### Searching crystals of space group Fd-3m for a target elastic constant C12

We calculate the elastic constant C12 of 8 crystals of space group Fd-3m one by one with PBE in the unnamed code until one reaches 49.8 GPa within 3.0 GPa.

The following table shows the formation energy of each candidate, taken from earlier calculations.

```
candidate  formation energy (eV/atom)
MnO2                           -1.638
SnS2                           -0.379
MnS2                           -0.572
CsSe2O6                        -0.653
MnSe2                          -0.478
AgSbO3                         -0.943
MnTe2                          -0.222
Ti2C                           -0.709
```

Among crystals of space group Fd-3m, a higher formation energy mostly goes with a lower elastic constant C12, according to earlier results. The search uses this to pick the next candidate.

For the first candidate, MnSe2, the calculation yields 23.2 GPa. We continue with Ti2C, whose formation energy is lower at -0.709 eV/atom, because the last result is too low. This yields 110.2 GPa. The last two results, joined by a straight line, point to a formation energy of about -0.549 eV/atom. Among the candidates left, MnS2 with -0.572 eV/atom is nearest, and its result is 30.5 GPa. From a linear estimate through the last two results, the target lies at a formation energy of about -0.605 eV/atom. The closest remaining crystal, CsSe2O6 (-0.653 eV/atom), gives 50.7 GPa. This crystal is the one the search looks for, so it ends here.